**The lattice parameter c of LiZnPS4 (I-4) as a function of pressure**

For LiZnPS4 (I-4), which pressure brings the lattice parameter c to 8.873 Å, give or take 0.008 Å? We find out by running PET-OMat-S in UPET 0.3.1. In this set of calculations, runs are possible at 0, 0.5, 1 and 2 GPa and nowhere in between.

A first run at 1 GPa comes out at 8.946 Å.

The current value is too high. From physics, pressure usually shortens the lattice parameters, so the search moves on to 2 GPa. The result is 8.870 Å.

That meets the target, so we stop after two runs.